Adjusting the pressure to reach a wanted mean nearest-neighbour distance in Au (fcc)

Problem: at which pressure does the mean nearest-neighbour distance of Au (fcc) reach 2.9350 Å, within 0.0040 Å? We answer this with calculations using PBE in Quantum ESPRESSO 7.5. The allowed settings are 0, 4, 8 and 16 GPa, and no others.

Start with a run at 4 GPa. This gives 2.9112 Å. Physics helps here: pressure usually brings the atoms closer together. The current value is too low. So we move to 0 GPa. Its result is 2.9369 Å. That is close enough to 2.9350 Å. No further run is needed. A finer estimate by interpolation puts exactly 2.9350 Å at about 0.30 GPa.